12 crystals that contain silicon are candidates. Goal: density 5.03 g/cm³ within 0.20 g/cm³. The density of each is computed in turn with PBE in VASP.

Candidates, with mean atomic mass as already known:

\begin{tabular}{lrr}
\hline
candidate & structure & mean atomic mass (u) \\
\hline
LaIrSi3 & I4mm & 83 \\
SiP7 & P6/mmm & 31 \\
ZrSi3N3 & P4mm & 31 \\
Ti3PdSi & P4/mmm & 56 \\
Si3Sb2Te & Immm & 76 \\
Si2Sn & F-43m & 58 \\
TiSi & rock salt & 38 \\
W3Si2 & P4/mmm & 122 \\
Al2Si & P1 & 27 \\
NbSiO4 & Amm2 & 31 \\
Si3N4 & I-43d & 20 \\
VSi & CsCl type & 40 \\
\hline
\end{tabular}

Earlier results for crystals that contain silicon show that those with a higher mean atomic mass mostly have a higher density. This guides the choice of candidates.

The first candidate is NbSiO4, with a density of 4.31 g/cm³.

The value is too low. TiSi, with a higher mean atomic mass of 38 u, comes next and gives 3.82 g/cm³.

Against the rule of thumb, TiSi lies further from the target. So mean atomic mass does not decide alone. The search goes on. Since the value falls short, a candidate with a higher mean atomic mass comes next. That is Ti3PdSi (56 u), which gives 5.12 g/cm³.

Ti3PdSi meets the target of 5.03 g/cm³ with 5.12 g/cm³, after three runs.